**Which of the crystals that contain chlorine meets a maximum zone-centre phonon frequency without LO shift target**

One candidate at a time, the maximum zone-centre phonon frequency without LO shift is calculated with PBE+D3(BJ) in VASP until one of 11 crystals that contain chlorine gives 351.0 cm⁻¹ within 10.0 cm⁻¹.

Volume per atom of each candidate, from earlier calculations:

```json
[
  {"candidate": "MgCl2", "structure": "P-4m2", "volume per atom (Å³)": 26.163},
  {"candidate": "MgCl2", "structure": "R-3m", "volume per atom (Å³)": 22.047},
  {"candidate": "TiCl4", "structure": "P2/c", "volume per atom (Å³)": 24.793},
  {"candidate": "ZnCl2", "structure": "Pna2_1", "volume per atom (Å³)": 24.607},
  {"candidate": "Be2BiCl", "structure": "P3m1", "volume per atom (Å³)": 20.320},
  {"candidate": "ZnCl2", "structure": "P4_2/nmc", "volume per atom (Å³)": 24.078},
  {"candidate": "Cu2ICl", "structure": "P4mm", "volume per atom (Å³)": 21.617},
  {"candidate": "Cd2AsCl", "structure": "R3m", "volume per atom (Å³)": 29.213},
  {"candidate": "InBiPCl", "structure": "R3m", "volume per atom (Å³)": 26.699},
  {"candidate": "CdHgCl4", "structure": "P-4m2", "volume per atom (Å³)": 26.295},
  {"candidate": "LiS2ClO2", "structure": "Imm2", "volume per atom (Å³)": 20.700}
]
```

For crystals that contain chlorine, volume per atom and maximum zone-centre phonon frequency without LO shift have mostly moved in opposite directions in earlier results: a larger volume per atom, a lower maximum zone-centre phonon frequency without LO shift. Candidates are picked accordingly.

Run 1: LiS2ClO2. Result 904.3 cm⁻¹. A larger volume per atom should lower the result. Candidate Cd2AsCl (29.213 Å³) gives 196.4 cm⁻¹. Straight-line estimate: volume per atom 27.354 Å³. Next: InBiPCl, at 26.699 Å³. Result 251.7 cm⁻¹. From a linear estimate the target lies at a volume per atom of about 22.185 Å³. MgCl2 (R-3m), with 22.047 Å³, comes nearest of those left and gives 348.0 cm⁻¹. The target was 351.0 cm⁻¹, and this crystal meets it. Search stopped after four runs.